### Searching among crystals of three elements for a given mean nearest-neighbour distance

Among 10 crystals of three elements, which one has a mean nearest-neighbour distance equal to 2.43 Å, to within 0.04 Å? We answer this by calculating the mean nearest-neighbour distance of candidates in turn, using PBEsol in GPAW. We start from the following table, which gives the known mean atomic mass of each candidate.

```
candidate	structure	mean atomic mass (u)
Ti3TaC4	Pm-3m	47
GeSnSe2	Cm	87
Hf2VC3	P2_1/m	74
MnCoNi	I4mm	58
Ba2PbAs2	Cmc2_1	126
Al8As7P	Pmm2	48
MgTiO3	Pnma	24
MgTiO3	R3m	24
Zr4GeBi7	Pm	158
Al3Sb2As	Imm2	67
```

In earlier results for crystals of three elements, those with a higher mean atomic mass have mostly had a larger mean nearest-neighbour distance, so we choose candidates with this in mind. The search opens with Al3Sb2As, which gives 2.53 Å. Since the value is too high, we choose Al8As7P, with a lower mean atomic mass of 48 u, and obtain 2.44 Å. So this is the crystal we were seeking, and no further candidates need be examined.